To see where the lattice parameter a of PbSe (rock salt) comes to 6.00 Å within 0.01 Å, I varied the share of Pb replaced by Sn and calculated each case with PBEsol in GPAW. I can't choose the setting freely. The runs can be done at 0, 25, 50, 75 and 100 % and at no other values.

I started at 50 % and got 6.02 Å.

The value was above the target. Since a single run doesn't show the direction, I made a second one at 75 %, which gave 5.97 Å.

I could not find a setting within the tolerance. The target, 6.00 Å, lies between what I got for 50 % and for 75 %, which are next to each other in the list. 50 % is closer, with 6.02 Å, and linear interpolation suggests the target would be reached near 60 %.